Question: which share of Co replaced by Ru brings the volume per atom of LuCo3B2 (P6/mmm) to 12.316 Å³, within 0.100 Å³? Method: PBEsol in GPAW 26.7.0. Only 0, 16.7, 50, 83.3 and 100 % can be used as settings.

The search starts at 16.7 %. The result there is 10.753 Å³. Too low. A single run cannot show the direction, so 50 % is tried next. It gives 11.599 Å³. A linear estimate from the last two runs puts the target near 78 %. The run is made at 83.3 %, the closest available setting. The result is 12.325 Å³. The target is met at 83.3 %, where the value is 12.325 Å³.